Screening crystals that contain rubidium for a chosen value of the formation energy

We have 12 crystals that contain rubidium and want one with a formation energy of -0.7135 eV/atom, give or take 0.0700 eV/atom. The formation energy is obtained from PBEsol calculations in the unnamed plane-wave code, for one candidate after another.

We already have the volume per atom for each candidate from previous calculations:

| candidate | structure | volume per atom (Å³) |
|---|---|---|
| ThRbCuS3 | Cmcm | 25.459 |
| Cs3RbPb4Br12 | Pm | 36.201 |
| CsRbTi4P2C2 | I4mm | 23.229 |
| Rb2Pb2IBr2Cl3 | Pmm2 | 39.171 |
| Rb3W2Cl9 | P6_3/mmc | 26.798 |
| RbBiF6 | R-3 | 17.461 |
| RbKBi2F8 | P2/m | 17.624 |
| RbSr2AsBr2 | P-6m2 | 34.245 |
| RbNaBi2F8 | P2/m | 16.732 |
| Rb2SeBr6 | Fm-3m | 31.854 |
| Rb5AgTe3 | P-62m | 47.322 |
| RbAuI2Br | P-1 | 36.966 |

For crystals that contain rubidium, previous results suggest that the formation energy is mostly higher where the volume per atom is larger. The choice is guided by this. Our first choice is RbAuI2Br. Its formation energy is -0.8886 eV/atom. Too low. The next candidate, Rb2Pb2IBr2Cl3, has a larger volume per atom (39.171 Å³) and gives -1.3709 eV/atom. The result for Rb2Pb2IBr2Cl3 moved away from the target, against the rule of thumb, so the volume per atom is evidently not all that counts. We continue the search. To bring the value up, we pick Rb5AgTe3, whose volume per atom of 47.322 Å³ is larger. This yields -0.7587 eV/atom. This result is within the tolerance of the target value, so the search stops, having needed three runs.